Strain along a shortest lattice vector under uniaxial stress as a control parameter for the ionisation energy of Hf3TeSe5 (single layer)

The target is an ionisation energy of 5.323 eV for Hf3TeSe5 (single layer), within 0.002 eV. The corresponding strain along a shortest lattice vector under uniaxial stress is located by a sequence of PBE calculations in VASP 6.6.1. The available runs are restricted to -1.6, -0.8, 0, +0.8 and +1.6 %, and no intermediate settings can be computed.

The search begins at 0 %, where the value is 5.316 eV. This is below the target. To establish which way the value changes, a second run is made at −0.8 %, with the result 5.253 eV. The last step went in the wrong direction, so the next run is made at +0.8 %, on the other side. It gives 5.323 eV. The result is within the tolerance, so the search is complete after three runs.